**Strain along [110] under uniaxial stress as a handle on the volume per atom of Si (I4_1/amd)**

Here's a search for the strain along [110] under uniaxial stress at which Si (I4_1/amd) has a volume per atom of 14.979 Å³ (tolerance 0.020 Å³). All runs are PBE, done in CP2K. Runs are limited to -2.4, -1.2, 0, +1.2 and +2.4 %, and no other settings are available.

Starting at 0 %, the result is 15.217 Å³.

The value so far is too high. Since stretching a crystal usually gives it more volume, the next setting to try is -1.2 %, which gave 15.106 Å³.

Going by a straight line through the previous two points, the target should be near -2.6 %. At -2.4 %, the nearest setting on offer, the result is 14.988 Å³.

That's within the tolerance, so the search is done.

Below is the full list of runs, in the same order as they were carried out.

| strain (%) | volume per atom (Å³) |
|---|---|
| 0 | 15.217 |
| -1.2 | 15.106 |
| -2.4 | 14.988 |